The aim of this search is to identify, among 11 crystals of space group P-3m1, one whose volume per atom equals 26.062 Å³ to within 0.300 Å³. Each candidate was calculated individually with VASP 6.6.1 at the r2SCAN+D3(BJ) level. The table below lists the candidates together with their mean atomic mass, which is known in advance.

```
candidate    mean atomic mass (u)
ZrSeS                        67.4
SbS                          76.9
AsS                          53.5
BiS                         120.5
Mg2In2Te2S3                  70.0
HfTeSe                      128.4
SrMg2Bi2                    110.8
Pt2Se3S                     109.9
PtSb2                       146.2
CaH2O2                       14.8
HfWS4                        81.8
```

Among crystals of space group P-3m1, a higher mean atomic mass has in earlier results mostly gone with a larger volume per atom. The selection of candidates was guided accordingly.

For HfTeSe, taken first, the result is 27.931 Å³. As the result exceeds the target, we turned to SrMg2Bi2, whose mean atomic mass is lower (110.8 u). The calculated value is 31.564 Å³. Contrary to the expected trend, SrMg2Bi2 moves the result away from the target, so the mean atomic mass cannot be the sole guide. As the result exceeds the target, we turned to Mg2In2Te2S3, whose mean atomic mass is lower (70.0 u). The calculated value is 26.005 Å³. Its value matches the target of 26.062 Å³ within the tolerance, so this is the crystal being looked for.